The question is this. Which of 11 crystals of two elements has an elastic constant C11 of 740 GPa, within 20 GPa? The elastic constant C11 is calculated for one candidate at a time, with r2SCAN+rVV10 in VASP 6.6.1.

The table below gives the mean nearest-neighbour distance of each candidate, taken from earlier calculations.

```
candidate    structure  mean nearest-neighbour distance (Å)
PdBi2           I4/mmm                               2.9649
NbB2            P6/mmm                               2.0145
TaB2            P6/mmm                               2.0001
CdSe         rock salt                               2.8330
BP            P6_3/mmc                               1.8471
PtS2            P6_3mc                               2.3884
SnO2              Pa-3                               2.0824
ZnO          rock salt                               2.1324
VB2             P6/mmm                               1.9125
TiNi3       Cu3Au type                               2.5213
CdSe       zinc blende                               2.6477
```

For crystals of two elements, earlier results indicate that the mean nearest-neighbour distance and the elastic constant C11 tend to move in opposite directions. This informs which candidate to try.

We begin with SnO2. The result is 391 GPa. Too low. We move to a smaller mean nearest-neighbour distance and select VB2, with 1.9125 Å. There the value is 727 GPa. This is the crystal we were looking for.